The task in this entry is to find the pressure at which the lattice parameter c of Sc2AlGaO6 (Cm) comes to 5.803 Å, with a tolerance of 0.004 Å. I use PET-OMat-S in UPET 0.3.1. Calculations can be done at 0, 2.5, 5 and 7.5 GPa and at no other settings.

The run at 0 GPa comes first and gives 5.838 Å. Because pressure usually shortens the lattice parameters, a value that is too high tells me which side to search. I choose 5 GPa and obtain 5.777 Å. A straight line through the last two runs reaches the target at about 2.9 GPa. The nearest setting available is 2.5 GPa, which gives 5.804 Å. With this value inside the tolerance, the search is complete after three runs.